Calculations with PBEsol, done in the unnamed plane-wave code, are used to find the biaxial strain in the (0001) plane at which the volume per atom of AlGa2In3P6 (P31m) comes to 22.431 Å³, within a tolerance of 0.070 Å³. For reference, the available settings are -2, -1, 0, +1 and +2 %, and no others.

Starting at 0 %, the calculation gives 22.727 Å³. The value so far is too high. Since stretching a crystal usually gives it more volume, the next run moves to -2 %, which gives 22.053 Å³.

A straight line through the last two runs reaches the target at about -0.9 %. The nearest available setting is -1 %, which gives 22.389 Å³. The value is now close enough to 22.431 Å³, and the search ends after three runs.